Selecting from crystals of three elements by minimum optical phonon frequency

Which of 12 crystals of three elements has a minimum optical phonon frequency of 48 cm⁻¹, within 5 cm⁻¹? We calculate the minimum optical phonon frequency for one candidate at a time, with PET-OMat-S in UPET. Earlier calculations give the bulk modulus of each candidate. The table lists them.

```
candidate	structure	bulk modulus (GPa)
LiRuP	P-62m	134.8
Al3CoNi2	P2_1/m	161.0
Ni3SeO6	R3	159.9
Li6SeS2	I4/mmm	37.9
Sc2Pd2Pb	P4/mbm	92.6
Zr3CN2	Immm	232.9
Ga3As2P	Imm2	63.8
Hg3SeS2	P31m	45.5
Zn7Se3S4	R3m	62.4
CuAsTe2	P-4m2	36.5
MnFe3Co10	P3m1	93.8
TaNbRe2	C2/m	266.4
```

Earlier results for crystals of three elements show that those with a higher bulk modulus mostly have a higher minimum optical phonon frequency. We use this to guide the choice. The first candidate is Ni3SeO6. Its minimum optical phonon frequency comes out as 162 cm⁻¹. We need a lower value, so we move to a lower bulk modulus. CuAsTe2 has 36.5 GPa and gives 50 cm⁻¹. This crystal fits the target of 48 cm⁻¹. We end the search here.